Screening crystals that contain antimony for a target Grüneisen parameter

The search looked for a Grüneisen parameter of 0.56, within 0.04, among 12 crystals that contain antimony. Each candidate was calculated in turn in VASP at the PBEsol level.

Values of formation energy from earlier calculations were available for all candidates and are given below.

```
candidate            formation energy (eV/atom)
Nb4FeRu3Sb4 (P-43m)                      -0.405
InAlSb2 (R3m)                            -0.080
Al4SbP3 (P-43m)                          -0.400
La4SbP3 (Pm-3m)                          -1.411
Nb4Fe4Sb3As (P-43m)                      -0.440
B2SbAs (R3m)                              0.241
GaIn2SbAs2 (I-4m2)                       -0.145
Al2GaSb2As (I-4m2)                       -0.192
AlInSbAs (P3m1)                          -0.168
BaCd2Sb2 (P-3m1)                         -0.528
Ga4SbAs2P (R3m)                          -0.246
NbSb2 (C2/m)                             -0.329
```

In earlier results for crystals that contain antimony, those with a higher formation energy tended to have a smaller Grüneisen parameter. Candidates were chosen with this in mind. The calculation for AlInSbAs, the starting candidate, gave 0.51. A candidate with a lower formation energy was needed because the result was too low. Al2GaSb2As, with -0.192 eV/atom, gave 0.58. The target was reached by Al2GaSb2As, at 0.58.